For ZrTiPb2O6 (P4mm), the biaxial strain in the (001) plane is varied until the volume per atom is 13.396 Å³ within 0.005 Å³. Each run is a PET-OMAD-S calculation in UPET. Possible settings: -0.5, 0, +0.5 and +1 % only.

A first calculation at -0.5 % yields 13.371 Å³.

Stretching a crystal usually gives it more volume. With the current value too low, that points to 0 %, which gives 13.395 Å³.

Close enough to 13.396 Å³, and the search stops here.